## Search among crystals of space group P3_121 for a specified value of the maximum zone-centre phonon frequency without LO shift

Which of 10 crystals of space group P3_121 has a maximum zone-centre phonon frequency without LO shift of 968.59 cm⁻¹, to within 40.00 cm⁻¹, is determined by calculating one candidate after another with PBEsol in VASP 6.6.1.

Earlier calculations provide the mean nearest-neighbour distance of every candidate, as summarised in the table below.

```
candidate  mean nearest-neighbour distance (Å)
SiSe2                                    2.303
B2S3                                     1.805
BeH2                                     1.430
TiO2                                     1.808
ZrO2                                     1.956
SnO2                                     1.957
GaPO4                                    1.588
SiS2                                     2.143
B2O3                                     1.372
SiO2                                     1.621
```

Candidates were chosen with reference to earlier results for crystals of space group P3_121, which show that a larger mean nearest-neighbour distance mostly goes with a lower maximum zone-centre phonon frequency without LO shift.

The calculation for ZrO2, chosen as the first candidate, gives 921.65 cm⁻¹. With the result below the target, TiO2 is selected next for its smaller mean nearest-neighbour distance of 1.808 Å. This yields 975.21 cm⁻¹. This crystal is thus the one sought, and no further candidates were calculated. In total, two runs were made.